Which pressure brings the lattice parameter a of Cu3AsP (P-6m2) to 3.8248 Å, within 0.0070 Å? Calculations with MACE-MPA-0 in MACE can answer this. No settings other than 0, 2, 4 and 8 GPa can be used for the runs.

At 8 GPa, the calculation gives 3.7533 Å. At this point the result is too low. It is known that pressure usually shortens the lattice parameters, so the search moves to 2 GPa. This gives 3.8407 Å. Drawing a straight line through the two most recent points puts the target near 3.1 GPa, so the next run is at 4 GPa, the closest setting available, and it yields 3.8081 Å. The search ends without a suitable setting. The target of 3.8248 Å lies between the results for 2 GPa and 4 GPa, which are neighbouring settings, but neither result falls within the tolerance. The closer of the two is 2 GPa, with 3.8407 Å. A linear interpolation between the two results reaches the target at roughly 3.0 GPa.